**A search among crystals of space group Immm for a prescribed longitudinal speed of sound**

Calculations with rigid-ion Morse, performed in LAMMPS for one candidate at a time, are used to find which of 11 crystals of space group Immm has a longitudinal speed of sound of 5.38 km/s to within 0.10 km/s. The volume per atom of each candidate is known from earlier calculations and is listed below.

\begin{tabular}{lr}
\hline
candidate & volume per atom (Å³) \\
\hline
Ti2GeSnO8 & 10.6 \\
TiSiSn2O8 & 10.6 \\
Mg4ZnO5 & 9.4 \\
BaSr4O5 & 17.8 \\
SiSn3O8 & 11.1 \\
Mg2NiO3 & 9.4 \\
Ti2SiGeO8 & 9.7 \\
Zr2GeSnO8 & 11.7 \\
SrZn2O3 & 12.1 \\
SrCa2O3 & 15.9 \\
SiGe2SnO8 & 9.8 \\
\hline
\end{tabular}

Among crystals of space group Immm, a larger volume per atom has in earlier results mostly gone with a lower longitudinal speed of sound, and the selection is guided accordingly.

The search begins with SiGe2SnO8, which gives 8.67 km/s. Since the result is too high, the search moves to a larger volume per atom. The candidate SrCa2O3, whose volume per atom is 15.9 Å³, gives 5.42 km/s. This result matches the target within the tolerance, so the crystal is the one being looked for. The search required two runs.